We're searching for the pressure that gives AlSb (zinc blende) a density of 4.572 g/cm³, plus or minus 0.020 g/cm³, by running PBEsol in Quantum ESPRESSO 7.5 at several settings. The set of possible runs is limited to 0, 1.5, 3 and 4.5 GPa.

Our first setting is 1.5 GPa, and it gives 4.358 g/cm³.

The value so far is too low. We know that pressure raises the density, so the next setting should lie on the side that corrects this. That points to 4.5 GPa, which gives 4.559 g/cm³. This is close enough to the target of 4.572 g/cm³, and we can stop.